**Search over biaxial strain in the (0001) plane for a target mean nearest-neighbour distance in Sc4GeTe7 (P-3m1)**

Calculations with rev-vdW-DF2 in Quantum ESPRESSO are used to find the biaxial strain in the (0001) plane at which the mean nearest-neighbour distance of Sc4GeTe7 (P-3m1) equals 2.8729 Å to within 0.0010 Å. Runs can only be made at the following settings: -1.6, -0.8, 0, +0.8 and +1.6 %.

A first run at 0 % gives a value of 2.8872 Å. Status: the value is too high. It is known that stretching a crystal usually moves its atoms apart. Setting -1.6 % lies on the side this indicates, and its result is 2.8731 Å. This agrees with the target within tolerance, which ends the search.